Calculations with PBE in VASP 6.6.1 are used to identify which of 11 crystals of space group R3m has a minimum optical phonon frequency of 30.61 cm⁻¹, within 3.00 cm⁻¹. The candidates are treated one at a time. The mean nearest-neighbour distance of each candidate is known from earlier calculations and is listed below.

| candidate | mean nearest-neighbour distance (Å) |
|---|---|
| AlGa3InSb5 | 2.708 |
| MgZn2CdO4 | 2.014 |
| Si9Ge | 2.371 |
| CdHgTeS | 2.657 |
| Ga2SbAs | 2.543 |
| VTlC2 | 1.980 |
| Cd2SeS | 2.598 |
| Ta3C2 | 2.181 |
| Cd4HgS5 | 2.572 |
| Al2PN | 2.040 |
| LiCuBrF | 2.179 |

Earlier results for crystals of space group R3m show that those with a larger mean nearest-neighbour distance mostly have a lower minimum optical phonon frequency. This guides the choice of candidates.

For Al2PN, the first candidate, the calculated minimum optical phonon frequency is 151.95 cm⁻¹. The result lies above the target. Moving to a larger mean nearest-neighbour distance, the next candidate is AlGa3InSb5, at 2.708 Å, and it gives 29.53 cm⁻¹. This crystal is the one looked for, and no further candidates need to be examined.